## Target volume per atom of Ba2MgIrO6 (Fm-3m): determination of the required pressure

The pressure at which the volume per atom of Ba2MgIrO6 (Fm-3m) reaches 12.972 Å³ within 0.080 Å³ is sought. It is determined by PBE calculations with VASP. The settings available for runs are limited to 0, 5, 10 and 20 GPa.

At 0 GPa, a value of 13.664 Å³ is obtained. It is known that pressure lowers the volume per atom. With the current value too high, 10 GPa was therefore chosen next, and 12.725 Å³ was obtained.

The results at 0 GPa and 10 GPa bracket the target. The next run, at 5 GPa, gives 13.148 Å³. The target of 12.972 Å³ is bracketed by the adjacent settings 5 GPa and 10 GPa, neither of which is close enough. The best available result is therefore 13.148 Å³, from 5 GPa. A straight line between the two results reaches 12.972 Å³ at approximately 7.1 GPa.

A complete list of the runs, in chronological order, is given below.

| pressure (GPa) | volume per atom (Å³) |
|---|---|
| 0 | 13.664 |
| 10 | 12.725 |
| 5 | 13.148 |